**Selecting from bismuth-doped crystals that contain carbon by maximum gap near the Fermi level**

One candidate at a time, calculations with PBE in GPAW determine the maximum gap near the Fermi level until one of 8 bismuth-doped crystals that contain carbon gives 1.62 eV within 0.04 eV. Earlier calculations provide the distance to the site's neighbours of every candidate. The table shows these values.

| candidate | crystal structure | defect | mean distance to neighbours (Å) |
|---|---|---|---|
| Si5Ge3C2 | C2 | Bi-doped, cell of 30 atoms | 2.408 |
| Si5SnC6 | Cm | Bi-doped, cell of 48 atoms | 2.195 |
| SiPbC2 | R3m | Bi-doped, −1% biaxial strain in the (0001) plane, cell of 28 atoms | 2.258 |
| SiC | P3m1 | Bi-doped, cell of 40 atoms | 2.163 |
| Si4SnC5 | I-4m2 | Bi-doped, cell of 50 atoms | 2.200 |
| ZrSiC2 | P6_3mc | Bi-doped, cell of 32 atoms | 2.264 |
| GeSiC2 | P-4m2 | Bi-doped, cell of 32 atoms | 2.196 |
| Si3SnC4 | R3m | Bi-doped, cell of 32 atoms | 2.210 |

The search relies on a trend from earlier results for bismuth-doped crystals that contain carbon: where the distance to the site's neighbours is larger, the maximum gap near the Fermi level is mostly smaller.

Starting with Bi-doped Si5SnC6, the search obtains 1.34 eV.

Since the value lies below the target, the search picks Bi-doped SiC, whose distance to the site's neighbours of 2.163 Å is smaller. It gives 1.65 eV.

With this match, the search concludes after two runs.